A target minimum optical phonon frequency among crystals of space group Pm that contain nitrogen

The search looks among 12 crystals of space group Pm that contain nitrogen for one with a minimum optical phonon frequency of 52 cm⁻¹, within 3 cm⁻¹. Each candidate is calculated in turn with PET-OMat-S in UPET 0.3.1.

The following table shows the bulk modulus for each candidate, taken from earlier calculations.

```
candidate   bulk modulus (GPa)
Al4In4P3N5               105.1
AlIn2AsN2                 85.5
Al4SbAs2N                 70.1
SiGeSnN4                 145.4
Al4Ga4AsN7               149.8
HfMoN                    223.3
HfTiN                    191.9
GaIn5N6                  124.0
Ta3Nb2VN6                329.0
Al2Ga4P3N3               102.8
YAl2InN4                 137.9
AlGa5As5N                 68.6
```

The search was guided by earlier results for crystals of space group Pm that contain nitrogen. In these, the minimum optical phonon frequency is mostly higher where the bulk modulus is higher.

The first calculation, for YAl2InN4, gives 119 cm⁻¹.

This lies above the target. A lower bulk modulus is needed. AlGa5As5N has 68.6 GPa and gives 50 cm⁻¹.

This crystal is the one sought. The search needed two runs in total.